This search looks for a crystal with a Debye temperature of 652.44 K, within 10.00 K, among 13 crystals that contain hafnium. Each candidate in turn gets a PBEsol calculation in the unnamed code.

From earlier calculations, the volume per atom of every candidate is already known:

| candidate | structure | volume per atom (Å³) |
|---|---|---|
| HfTiPb2N4 | Cm | 16.6 |
| HfV2C3 | P-3m1 | 9.9 |
| Ba2ZrHfO6 | P4/mmm | 14.5 |
| HfRu2Si2 | I4/mmm | 15.2 |
| HfSiGeSnO8 | Cmm2 | 10.5 |
| Zr2HfN3 | I4/mmm | 11.7 |
| ZrHfSiB | P4/mmm | 16.5 |
| ZrHf2WN4 | P3m1 | 11.1 |
| Hf2TaNbC4 | P4/mmm | 11.5 |
| ZrHfN2 | P4/nmm | 11.6 |
| HfGeS4 | I4_1/a | 18.9 |
| ZrHfO4 | Pmmn | 11.0 |
| HfC | rock salt | 12.2 |

Among crystals that contain hafnium, a larger volume per atom mostly goes with a lower Debye temperature, according to earlier results. The search uses this to choose among the candidates.

For the first candidate, Hf2TaNbC4, the calculation yields a Debye temperature of 613.03 K. This is too low, so the next candidate has a smaller volume per atom: HfSiGeSnO8, at 10.5 Å³. It gives 628.63 K. Too low, so we turn to HfV2C3, whose volume per atom of 9.9 Å³ is smaller. It gives 744.99 K. The search closes without a result after three runs. To reach 652.44 K, the crystal needs volume per atom between 9.9 Å³ and 10.5 Å³, according to the results so far and the search rule. The untried candidates all fall outside that range. Of the computed crystals, HfSiGeSnO8 gives the closest value, 628.63 K.